### Strain along [1-100] under uniaxial stress as a means to set the mean nearest-neighbour distance of CaMg9Co2 (P6/mmm)

This section finds the strain along [1-100] under uniaxial stress at which CaMg9Co2 (P6/mmm) has a mean nearest-neighbour distance of 2.717 Å, within 0.001 Å. The runs use CHGNet 0.3.0 in the chgnet package. Runs are available only at -1.6, -0.8, 0, +0.8 and +1.6 %.

Starting at +1.6 %, the value is 2.725 Å. The next run uses +0.8 % and gives 2.723 Å. This choice follows from the last result, which was too high, and from the fact that stretching a crystal usually moves its atoms apart.

A linear estimate from the last two runs puts the target near -1.60 %. The closest available setting is -1.6 %, which gives 2.713 Å. By a linear estimate from the last two runs, the target lies at about -0.64 %. The next run is at -0.8 %, the closest setting. It gives 2.717 Å. This lies close enough to the target of 2.717 Å. The search stops after four runs.

For reference, the runs are listed below in the order in which they were made.

| strain (%) | mean nearest-neighbour distance (Å) |
|---|---|
| 1.6 | 2.725 |
| 0.8 | 2.723 |
| -1.6 | 2.713 |
| -0.8 | 2.717 |